### The lattice parameter c of RbAgI2 (P-3m1) as a function of pressure

We searched for the pressure that brought the lattice parameter c of RbAgI2 (P-3m1) to 7.99 Å, to within 0.01 Å, using PET-MAD-S 1.6 calculations in UPET. Only a fixed set of settings was available for the simulations: 0, 1, 2, 3 and 4 GPa.

At 0 GPa, the starting point, the result was 8.11 Å. With the current value too high, the search drew on a basic fact: pressure usually shortens the lattice parameters. Following it, the next run was made at 1 GPa and gave 8.04 Å. The last two runs, joined by a straight line, pointed to roughly 1.7 GPa. At 2 GPa, the closest setting on offer, the result was 8.00 Å. With that, the target of 7.99 Å was met, and the search stopped.